**Searching crystals of three elements for a chosen mean nearest-neighbour distance**

The goal is a mean nearest-neighbour distance of 1.602 Å, with a tolerance of 0.040 Å, among 13 crystals of three elements. We work through them one by one with PBE calculations in VASP.

For each candidate the mean atomic mass is already available, as listed below.

| candidate | structure | mean atomic mass (u) |
|---|---|---|
| Hg5TeS4 | I-4m2 | 125.9 |
| Y2ZnSe4 | I-42m | 79.9 |
| In2TeO | Ima2 | 93.3 |
| CdHg3S4 | P-43m | 105.3 |
| MgAlAu | half-Heusler | 82.8 |
| HfWN2 | P-6 | 97.6 |
| VCrH | Cm | 34.6 |
| TiMoC | I-4m2 | 51.9 |
| ZnCr2O4 | spinel | 33.3 |
| NbMo3N4 | Pm-3m | 54.6 |
| MnAsO4 | Cmcm | 32.3 |
| AgReS4 | I4_1/amd | 70.4 |
| CoP2O6 | C2/c | 24.1 |

Earlier results for crystals of three elements show that those with a higher mean atomic mass mostly have a larger mean nearest-neighbour distance. That gives us a way to choose the next candidate.

We start with MgAlAu, and its mean nearest-neighbour distance comes out at 2.701 Å.

The result is above the target, so we pick a crystal with a lower mean atomic mass, namely CoP2O6 at 24.1 u, and get 1.586 Å.

This result falls within the tolerance, which makes this crystal the one being looked for.